I searched for the biaxial strain in the (0001) plane at which the calculated strain normal to the plane of Zn2CdO3 (P3m1) equals 0.941 % within 0.200 %. All runs used PBE in GPAW 26.7.0. Only a fixed set of settings could be run, namely -2, -1, +1 and +2 %.

I began at +2 %, which gave -1.859 %.

The last result was too low, and because a crystal that is stretched in a plane usually gets thinner across it, the following run used +1 %. It returned -0.914 %.

From a straight line through the previous two runs, I estimated about -1.0 %. The nearest setting available was -1 %, where the value came out as 0.898 %.

With this value inside the tolerance, I ended the search, having made three runs.